This search looked for a crystal among 14 crystals of space group Cm whose effective electron mass was 0.462 mₑ to within 0.020 mₑ. Each candidate was calculated separately with PBE in VASP 6.6.1. Earlier calculations had already given band gap for every candidate. These values are listed below.

```
candidate,band gap (eV)
Rb6AlTlO6,1.37
Hf2TiPb3O9,2.80
LuTa2BiSe8,0.52
Mg2Hg2TeSe3,0.30
Ag10P2S8I3Cl,1.21
Y3ScZrHfO10,4.41
Cs2SnI3BrCl2,0.74
LuAl3O6,4.01
Al4Ga4As5PN2,0.41
Ga2B3As2N3,0.49
MgZn2HgTe4,0.57
Al3GaIn2P3N3,0.83
SiGeSN2,2.87
MgZnAl4O8,3.26
```

For crystals of space group Cm, earlier results indicated that effective electron mass mostly rose with band gap, with a larger band gap giving a larger effective electron mass. Candidates were chosen accordingly. Cs2SnI3BrCl2 was calculated first and gave 0.383 mₑ. To bring the value up toward the target, Ag10P2S8I3Cl was taken next for its larger band gap of 1.21 eV. The result was 0.206 mₑ. The result for Ag10P2S8I3Cl did not follow the rule of thumb and moved away from the target. Band gap was evidently not all that mattered, and further candidates were calculated. Since the last result fell short of the target, SiGeSN2 was tried next, as its band gap of 2.87 eV was larger. It gave 0.450 mₑ. This crystal was within the tolerance of the target, and the search ended after three runs.